Selecting from crystals of three elements by density

This section searches 12 crystals of three elements for one with a density of 3.3 g/cm³, within 0.4 g/cm³, calculating one candidate at a time with PET-MAD-S 1.6 in UPET.

Below, each candidate appears with its known mean atomic mass.

```
candidate,structure,mean atomic mass (u)
Ba2CuSe3,P-6,95.9
ZnHgSe2,R3m,106.0
GaIn5Sb6,P3m1,114.5
Hf4WC5,R-3m,95.8
CsTlCl2,P-3m1,102.0
K2PdBr4,P4/mmm,72.0
TaNbW2,Pmmm,160.4
VWC2,Pmm2,64.7
W4Si5Ge3,Cm,91.1
Al4As3P,Pmm2,45.5
Ti2WSi6,C2/m,49.8
Na2SO4,Cmcm,20.3
```

For crystals of three elements, earlier results point to a trend: a higher mean atomic mass mostly comes with a higher density. The choice of candidates follows it. Starting with ZnHgSe2, the calculation gives 6.7 g/cm³. Since the result is too high, the next candidate has a lower mean atomic mass. K2PdBr4, with 72.0 u, gives 3.5 g/cm³. With this crystal found, the search is complete after two runs.